To find the pressure at which Na3LiZn2S4 (Imm2) attains a volume per atom of 14.71 Å³, within 0.30 Å³, we performed a series of SevenNet-0 calculations with SevenNet. Since runs are possible only at 0, 5, 10 and 20 GPa, the answer is restricted to these values.

The search started from 0 GPa, which gives a value of 20.11 Å³. It is known that pressure lowers the volume per atom. As the current result was too high, this pointed to 10 GPa as the next setting, and the run there gave 16.50 Å³. The direction of the last step was correct, but its size was insufficient. A run further along, at 20 GPa, gives 14.84 Å³. This value lies within the tolerance, so the search was complete after three runs.